For TlCuSe2 (I-42d), we search for the biaxial strain in the (110) plane that brings the mean nearest-neighbour distance to 2.4558 Å, accepting any result within 0.0010 Å. All runs use PBEsol in VASP 6.6.1. Runs are available at -2.25, -1.5, -0.75 and 0 % and at no other settings.

Starting at -0.75 %, we get a result of 2.4598 Å. The value obtained so far is too high. Since stretching a crystal usually moves its atoms apart, the next run uses -1.5 %, which gives 2.4532 Å. The target of 2.4558 Å is bracketed by the results of the adjacent settings -1.5 % and -0.75 %, and neither result lies within the tolerance. This ends the search without a match. The best available is -1.5 %, with 2.4532 Å, while a straight line between the two results gives about -1.20 % as the setting that would reach the target.